**A search over crystals of space group P-43m for a chosen elastic constant C11**

Here the question is which crystal among 8 crystals of space group P-43m reaches an elastic constant C11 of 130 GPa, within 9 GPa. We calculate the elastic constant C11 candidate by candidate with r2SCAN+D3(BJ) in VASP 6.6.1. The following table shows the volume per atom for each candidate, as obtained in earlier calculations.

| candidate | volume per atom (Å³) |
|---|---|
| Al4PN3 | 12.44 |
| Al4Sb3P | 26.64 |
| Ga3AlN4 | 11.08 |
| SnI4 | 46.63 |
| Al4As3P | 21.95 |
| AlIn3N4 | 14.02 |
| SnBr4 | 36.44 |
| SnCl4 | 29.96 |

The choice of candidates is guided by earlier results for crystals of space group P-43m, in which a larger volume per atom mostly comes with a lower elastic constant C11. The calculation for Ga3AlN4, our first candidate, yields 293 GPa. Too high. A crystal with a larger volume per atom should bring us closer, so we try SnCl4 with 29.96 Å³, which gives 13 GPa. A straight line through the last two results puts the target at a volume per atom of about 22.07 Å³. Of the candidates left, Al4As3P is closest, at 21.95 Å³. It gives 125 GPa. That makes this crystal the one sought, and no further candidates need to be checked.